This memo covers a search through 15 films that contain tantalum for a density of states near the Fermi level of 1.135 states/eV per atom, with a tolerance of 0.050 states/eV per atom. I run PBE calculations in VASP on one candidate at a time. For each candidate, the mean nearest-neighbour distance is known from earlier calculations:

```
candidate        crystal structure                     film  mean nearest-neighbour distance (Å)
TaC(001)                 rock salt                   11.2 Å                                2.187
TaW2Mo2(010)                  Fmm2                    4.5 Å                                2.599
TaNb2(001)                    Fmmm                    7.0 Å                                2.810
TaW(010)                         –   9 Å, Ta at the surface                                2.743
Ta3CN2(010)                   Amm2                    4.6 Å                                2.028
Ta2Nb3C5(001)                    –  11 Å, Ta at the surface                                2.178
Ta2Se(100)                  P4/nmm                    8.4 Å                                2.682
TiTa(110)                CsCl type                    4.6 Å                                2.611
TaW2N3(10-10)                    –   8 Å, Ta at the surface                                2.008
TaNi3(100)                    Pmmn                    6.4 Å                                2.508
HfTa2C3(10-10)               P-3m1                    5.5 Å                                2.045
Ti2Ta(111)                       –  14 Å, Ta at the surface                                2.884
TiTa2Si6(001)                 C222                   19.8 Å                                2.577
Ta3Co2Mo(110)                 Fmm2                    8.6 Å                                2.506
Ta4Nb2C3(10-10)                  –   8 Å, Nb at the surface                                2.152
```

My choice follows a trend from earlier results for films that contain tantalum: a larger mean nearest-neighbour distance mostly means a higher density of states near the Fermi level. I began with HfTa2C3(10-10). Its density of states near the Fermi level comes out as 0.540 states/eV per atom. Since the result is below the target, I picked a crystal with a larger mean nearest-neighbour distance: Ta3Co2Mo(110), at 2.506 Å. It gives 1.088 states/eV per atom. That is within tolerance of the target, so this is the crystal the search was for.